For Nb2WMo (Pmm2), we searched for the pressure at which the lattice parameter c equals 9.1610 Å to within 0.0200 Å, using PET-MAD-S 1.6 as implemented in UPET 0.3.1. Only the settings 0, 4, 8, 12 and 16 GPa are accessible in these calculations.

At 8 GPa, the first calculation yields 9.0898 Å. Our value is too low. We know that pressure usually shortens the lattice parameters, so the next setting to try is 4 GPa, and it yields 9.1697 Å. This is within the tolerance of the target, and the search ends here. An interpolation between the runs places the exact target of 9.1610 Å at about 4.44 GPa.